Using PBEsol in Quantum ESPRESSO, we look for the share of Pb replaced by Zn that gives PbS (rock salt) a lattice parameter a of 5.2910 Å, within 0.0400 Å. We are restricted to the settings 0, 25, 50, 75 and 100 %, since these are the only ones for which calculations can be run.

The first run, at 50 %, gives 5.5269 Å. That lies above the target, but from one point we cannot yet tell the direction. A second run at 25 % gives 5.7292 Å. Drawing a straight line through the last two results, we expect the target at about 79 %. The closest setting we can use is 75 %. It gives 5.2742 Å. The target of 5.2910 Å is thus met within the tolerance, and the search ends.